Among 8 crystals that contain sulfur, which one has a bulk modulus close to 55.26 GPa? We accept anything within 0.90 GPa. Each run is a PBE+D3(BJ) calculation in VASP. From earlier calculations, we already know the volume per atom of each candidate. Here they are.

\begin{tabular}{lrr}
\hline
candidate & structure & volume per atom (Å³) \\
\hline
VS2 & CdI2 type & 15.96 \\
Al2S3 & P-3m1 & 18.15 \\
Sn4Se5S3 & Cm & 24.65 \\
ZrHfSn2Se4S4 & C2/m & 23.61 \\
WSeS & P-6m2 & 18.59 \\
ZrHf2Se5S & P3m1 & 23.83 \\
NbWSe2S2 & P3m1 & 19.22 \\
BiSbS3 & R3m & 24.52 \\
\hline
\end{tabular}

For crystals that contain sulfur, a larger volume per atom mostly goes with a lower bulk modulus. That is what earlier results show. So it guides which candidate we pick.

The first candidate is Al2S3. Its bulk modulus comes out at 46.92 GPa. The result is too low, so the next volume per atom should be smaller. VS2 has 15.96 Å³. It gives 55.64 GPa. That is close enough to the target. This crystal is the one, and it took two runs to find.